Target for this search: a volume per atom of 11.73 Å³ for ZnO (zinc blende), within 0.01 Å³, set by choosing the strain along [111] under uniaxial stress. The runs are done with rigid-ion Morse in LAMMPS. For now, the runs are limited to the settings -0.8, 0, +0.8 and +1.6 %.

Starting at 0 %, the calculation gives 11.66 Å³. So far the result is too low. It is known that stretching a crystal usually gives it more volume. Following this, the search moves to +0.8 % and obtains 11.69 Å³. Following a linear estimate from the last two results, the target lies near +1.87 %, so the next run is at +1.6 %. It gives 11.73 Å³. Here the result falls within the tolerance around the target 11.73 Å³, and the search ends.